Which of 8 crystals of space group R3m has a band gap of 1.09 eV, within 0.10 eV? This is found by calculations with PBE0 in VASP 6.6.1, one candidate at a time. The crystal structures were relaxed beforehand with PBEsol. This is a different method. For each candidate, the mean atomic mass is known in advance. The values are as follows.

| candidate | mean atomic mass (u) |
|---|---|
| Zn3CdSiSnO8 | 41.67 |
| GeSn3Te4 | 117.39 |
| AlIn4Sb5 | 109.51 |
| K2Na3CuSb2 | 56.78 |
| Al3GaSb2As2 | 68.00 |
| Si3Ge | 39.22 |
| SrTiO3 | 36.70 |
| Al5As4P | 46.56 |

It has been found for crystals of space group R3m that, where the mean atomic mass is higher, the band gap is mostly smaller. This guides the search.

First, K2Na3CuSb2 is calculated. The result is 1.99 eV. This is too high. So a crystal with a higher mean atomic mass is taken next: Al3GaSb2As2, with 68.00 u. It gives 1.20 eV. Too high a value is found. Next comes AlIn4Sb5, whose mean atomic mass is higher, at 109.51 u. The result is 1.11 eV. With this crystal, the search is complete after three runs.